Target: an electron affinity of 4.5 eV, within 0.1 eV. Candidates: 13 films that contain oxygen. Each is calculated in turn with LDA in SIESTA. Structures had been relaxed with r2SCAN before these calculations.

Earlier calculations give the band gap of each candidate:

| candidate | crystal structure | film | band gap (eV) |
|---|---|---|---|
| YAlO3(11-20) | R-3c | 5.3 Å | 4.058 |
| Al2O3(11-20) | R3m | 9.0 Å | 3.362 |
| HfNbO4(100) | P-42_1m | 9.6 Å | 0.444 |
| In2O3(001) | C2/m | 13.2 Å | 0.612 |
| HfGeN2O(010) | Cc | 12.3 Å | 1.960 |
| Ge2N2O(110) | Cmc2_1 | 19.7 Å | 2.140 |
| MgZn2Cd3O6(10-10) | P31m | 15.2 Å | 0.740 |
| GeO2(101) | rutile | 7.3 Å | 1.795 |
| ZrTiO4(110) | C2/m | 7.4 Å | 3.198 |
| Sr2HfSnO6(100) | I4/m | 8.5 Å | 2.416 |
| Ba2Sr2P2O(100) | I4/mmm | 4.8 Å | 1.450 |
| Au2O3(010) | Fdd2 | 9.6 Å | 0.202 |
| InGaZnO4(11-20) | R3m | 8.2 Å | 1.456 |

The choice is guided by earlier results for films that contain oxygen: where the band gap is larger, the electron affinity is mostly smaller. The first candidate is InGaZnO4(11-20), with an electron affinity of 4.9 eV. The last result is too high. A larger band gap points to GeO2(101) (1.795 eV), which gives 5.6 eV. GeO2(101) goes against the rule of thumb: its result lies further from the target. The band gap alone does not decide. The search goes on. Since the value is too high, Sr2HfSnO6(100) is tried next for its larger band gap of 2.416 eV. It gives 3.6 eV. A linear estimate from the last two results gives a band gap of about 2.137 eV. The closest remaining candidate is Ge2N2O(110), with 2.140 eV. It gives 4.6 eV. The result lies within the tolerance, so this is the crystal being sought.